### Setting the minimum direct gap of ZnSiN2 (R3m) by biaxial strain in the (0001) plane

At which biaxial strain in the (0001) plane does the minimum direct gap of ZnSiN2 (R3m) come to 1.222 eV, within 0.020 eV? Calculations with mBJ in VASP answer this. Before these calculations, all structures had been relaxed with PBE. The accessible settings are limited to -1.6, -0.8, 0, +0.8 and +1.6 %.

Run 1 at -1.6 %: 1.291 eV.

The first run used an end setting of the range and the result was too high. Only settings on one side remain. The next run uses 0 %, which gives 1.144 eV.

Drawing a straight line through the last two points puts the target near -0.85 %. The run at -0.8 %, the closest available setting, gives 1.221 eV.

The target of 1.222 eV is met within tolerance, and the search stops here.